Which of 12 films that contain cadmium has an ionisation energy of 6.1 eV, within 0.1 eV? Candidates are calculated one by one with HSE06@PBE in GPAW. Structures come from an earlier relaxation with PBE.

Candidates and their band gap, from earlier calculations:

\begin{tabular}{lrrr}
\hline
candidate & crystal structure & film & band gap (eV) \\
\hline
Zn6Cd2SeS7(11-20) & – & 8 Å, Se at the surface & 3.2 \\
Cd3Se2S(110) & – & 13 Å, S at the surface & 1.8 \\
Cd3Cl2F4(111) & – & 10 Å, Cl at the surface & 4.1 \\
CdS(110) & zinc blende & 6.3 Å & 2.6 \\
CdHgS2(11-20) & P3m1 & 8.4 Å & 2.1 \\
Cd3Hg3Te2S4(11-20) & – & 7 Å, S at the surface & 1.1 \\
MgCd2Te3(11-20) & P3m1 & 9.3 Å & 2.3 \\
ZnCdTeSe(11-20) & R3m & 4.4 Å & 2.8 \\
CdF2(111) & fluorite & 15.9 Å & 5.0 \\
CsCdBr3(10-10) & P6\_3/mmc & 20.5 Å & 4.1 \\
Sr2ZnCdP2F2(100) & – & 8 Å, Cd at the surface & 1.1 \\
Cd2SeS(11-20) & P3m1 & 6.4 Å & 2.6 \\
\hline
\end{tabular}

The choice rests on earlier results for films that contain cadmium. There, the ionisation energy is mostly higher where the band gap is larger.

The first candidate is Cd3Se2S(110). Its ionisation energy comes out as 6.3 eV.

Too high. A crystal with a smaller band gap comes next: Cd3Hg3Te2S4(11-20), at 1.1 eV. It gives 6.0 eV.

This is the crystal that was looked for.